This section searches 10 crystals of space group P4/mmm for one with a density of states near the Fermi level of 0.64 states/eV per atom. A deviation of 0.02 states/eV per atom is allowed. Each candidate is calculated separately with PBE in Quantum ESPRESSO. Earlier calculations give the mean nearest-neighbour distance for every candidate. We collect them in the following table.

\begin{tabular}{lr}
\hline
candidate & mean nearest-neighbour distance (Å) \\
\hline
Ba2VRuO6 & 2.13 \\
K2FeCuCl6 & 2.61 \\
ZrCoSi2 & 2.72 \\
TiIn & 3.01 \\
TaAl2Ru3 & 2.64 \\
IrRuSi2 & 2.57 \\
RuMo & 2.75 \\
CoPtSi4 & 2.36 \\
NbCr3N4 & 2.07 \\
Fe6SiGe & 2.53 \\
\hline
\end{tabular}

The choice of candidate follows earlier results. For crystals of space group P4/mmm, the mean nearest-neighbour distance and the density of states near the Fermi level mostly rise together. The first crystal to be calculated is TiIn. It gives 0.83 states/eV per atom. The last result is above the target. So I looked for a smaller mean nearest-neighbour distance. RuMo has a mean nearest-neighbour distance of 2.75 Å and gives 1.09 states/eV per atom. The result for RuMo moved away from the target, against the rule of thumb. So the mean nearest-neighbour distance is not all that counts. The search continues. Since the value is too high, the search moves to a smaller mean nearest-neighbour distance. The next candidate is Ba2VRuO6, with 2.13 Å. It gives 0.34 states/eV per atom. The last two results define a straight line. On this line, the target lies at a mean nearest-neighbour distance of about 2.38 Å. The next candidate is CoPtSi4, with 2.36 Å. It gives 0.22 states/eV per atom. The result for CoPtSi4 is further from the target than before. The rule of thumb predicted the opposite. So the mean nearest-neighbour distance does not explain everything. The search continues from here. Since the value is too low, the search moves to a larger mean nearest-neighbour distance. The next candidate is ZrCoSi2, with 2.72 Å. It gives 0.64 states/eV per atom. The result lies within the tolerance. This crystal is the answer, found after five runs.